At what biaxial strain in the (001) plane does SiGeSn2 (Pmm2) have a volume per atom of 27.476 Å³, within 0.060 Å³? Calculations with GFN1-xTB in tblite answer this. Of all possible settings, only -1.5, 0, +1.5 and +3 % are covered by calculations.

The first run, at 0 %, gives 27.629 Å³. It is known that stretching a crystal usually gives it more volume. With the current value too high, the next run uses -1.5 % and yields 27.347 Å³. No setting meets the target. Neighbouring settings -1.5 % and 0 % give results on either side of 27.476 Å³, both outside the tolerance. Of the two, -1.5 % comes closest with 27.347 Å³, and a linear interpolation places the target at about -0.8 %.